### Searching among crystals of space group P4/mmm that contain tungsten for a chosen maximum zone-centre phonon frequency without LO shift

Here we search 11 crystals of space group P4/mmm that contain tungsten for a maximum zone-centre phonon frequency without LO shift of 337.2 cm⁻¹, allowing 20.0 cm⁻¹. The calculations use PBEsol in the unnamed code and treat one candidate at a time.

Each candidate comes with a known mean atomic mass, listed here.

| candidate | mean atomic mass (u) |
|---|---|
| Ta3Ru2W | 154.8 |
| TaNb2WC4 | 74.8 |
| TiRu2W | 108.5 |
| TaW2Mo | 161.1 |
| AlCo2W | 82.2 |
| Ti3Al2W | 63.6 |
| Al6CuW | 51.2 |
| AlIr2W | 148.8 |
| Co2AgW | 102.4 |
| ZrWC2 | 74.8 |
| AlRh2W | 104.2 |

To choose among the candidates, we use a trend seen in earlier results for crystals of space group P4/mmm that contain tungsten: those with a higher mean atomic mass mostly show a lower maximum zone-centre phonon frequency without LO shift.

1. We begin with Ta3Ru2W, which gives 203.0 cm⁻¹.
2. The result is below the target. We therefore choose a candidate with a lower mean atomic mass, namely TiRu2W at 108.5 u, and obtain 270.8 cm⁻¹.
3. The last two results give a linear estimate. The target should lie at a mean atomic mass of about 63.2 u. Among those left, Ti3Al2W is closest at 63.6 u. It yields 330.3 cm⁻¹.

With this, the target of 337.2 cm⁻¹ is met, and the search among the crystals ends.